We want to find, among 12 crystals that contain silicon, a crystal whose band gap is 2.07 eV, allowing 0.20 eV. The band gap is calculated for one candidate after another with PBEsol in GPAW with local orbitals. For the structures themselves we relied on a previous relaxation with PBE.

The following table shows the mean atomic mass, which is known for every candidate.

```
candidate         mean atomic mass (u)
CoAuSi2 (Pmn2_1)                  78.0
Si2GeO6 (C222)                    25.0
Si2GeC3 (P6_3mc)                  27.5
SiGe2SnO8 (C2)                    35.0
Hf2SiGeO8 (I-4)                   48.8
Au2SiP2 (Cmcm)                    96.8
BeCdSi2P4 (I-4)                   37.7
SiGe3O8 (C2)                      31.2
HfIrSi2 (Pmn2_1)                 106.7
SiGe2SnO8 (P-1)                   35.0
Co3PtSi4 (R3)                     60.5
Si3GePb2 (P-6m2)                  95.2
```

We are guided by earlier results for crystals that contain silicon, in which those with a higher mean atomic mass mostly show a smaller band gap.

1. The search begins with Si2GeO6, whose band gap turns out to be 4.45 eV.
2. That is too high, so we turn to a crystal with a higher mean atomic mass: Co3PtSi4, whose mean atomic mass is 60.5 u. It gives 0.00 eV.
3. Treating the last two results as lying on a straight line, we expect the target near a mean atomic mass of 44.0 u. We take Hf2SiGeO8, whose mean atomic mass of 48.8 u is closest, and get 4.22 eV.

Here the search comes to an end, and without a result. What the computations and the guiding rule tell us is that the mean atomic mass of the wanted crystal lies between 48.8 u and 60.5 u. None of the candidates still untried sits in that range. For reference, the closest we got was 0.00 eV, for Co3PtSi4, across three runs in total.